We determine the biaxial strain in the (0001) plane at which the band gap of GeTe (R3m) reaches 0.212 eV within 0.020 eV, using HSE06 calculations in PySCF 2.15.1. Input structures were relaxed with PBEsol in a separate step. Calculations are available only at the following settings: -2.4, -1.6, -0.8 and 0 %.

Starting at 0 %, the calculation returns 0.633 eV. With the first result, obtained at the end of the range, exceeding the target, the remaining candidates all lie on one side. −0.8 % follows and yields 0.538 eV. The last step moved toward the target but not far enough. The next run, at −2.4 %, gives 0.218 eV. This meets the target of 0.212 eV within tolerance, and the search stops.